Using r2SCAN in the unnamed code, we calculate the elastic constant C44 of 13 crystals that contain lanthanum in sequence until one reaches 99.68 GPa within 4.00 GPa. Previous calculations provide the following values of volume per atom for the candidates:

```
candidate,volume per atom (Å³)
LaZn (CsCl type),26.435
LaIn3 (Cu3Au type),27.072
La2MnCdO6 (R-3),12.903
LaTe (rock salt),34.240
AcLa7 (Fm-3m),37.857
La3InN (Pm-3m),27.146
LaB6 (Pm-3m),10.227
Ca3La3Pb2 (R-3m),32.556
ThLaRu6B4 (P6/mmm),13.527
LaGa2N3 (P-3m1),12.152
LaY4N5 (R-3m),15.408
LaLuAl2O6 (P-3m1),12.375
LaSc2AlO6 (R3),11.986
```

Among crystals that contain lanthanum, previous calculations indicate that those with a larger volume per atom tend to have a lower elastic constant C44. The search uses this trend.

For LaGa2N3, the first candidate, the elastic constant C44 comes out as 57.36 GPa. The value is too low. Next comes LaB6, with a smaller volume per atom of 10.227 Å³, giving 98.36 GPa. LaB6 meets the target with 98.36 GPa, after two runs.